### Finding the right biaxial strain in the (0001) plane for a chosen mean nearest-neighbour distance in MgGeN2 (R3m)

The question here is which biaxial strain in the (0001) plane brings the mean nearest-neighbour distance of MgGeN2 (R3m) to 1.8832 Å, within 0.0010 Å. We answer it with PET-MAD-S 1.6 calculations in UPET 0.3.1. Only -1.5, -0.75, 0, +0.75 and +1.5 % are available as settings for the runs.

A first calculation at -1.5 % yields 1.8613 Å. Physics gives a clear hint here, since stretching a crystal usually moves its atoms apart. As the value so far is too low, the next step is -0.75 %, which yields 1.8673 Å. A linear estimate from the last two runs points to about +1.24 %. The nearest setting we can use is +1.5 %, and it gives 1.8858 Å. With the target caught between -0.75 % and +1.5 %, +0.75 % is the natural next step. It gives 1.8796 Å. The target of 1.8832 Å turns out to lie in a gap between two neighbouring settings, +0.75 % and +1.5 %. Neither result is within the tolerance, so no setting qualifies. The closer one is +1.5 %, with 1.8858 Å, and a straight-line estimate between them places the target at about +1.19 %.